Calculations with PET-OMAD-S in UPET 0.3.1 are used to find the biaxial strain in the (0001) plane at which InAg3Au (R3m) has a density of 11.512 g/cm³, within 0.030 g/cm³. The available settings are limited to -3, -1.5, 0, +1.5 and +3 %.

At 0 %, a value of 11.831 g/cm³ is obtained in the first run. The value obtained so far is too high. Since stretching a crystal usually lowers its density, +3 % was run next, and 11.498 g/cm³ was obtained. The result is close enough to 11.512 g/cm³, so the search is ended. In total, two runs were made.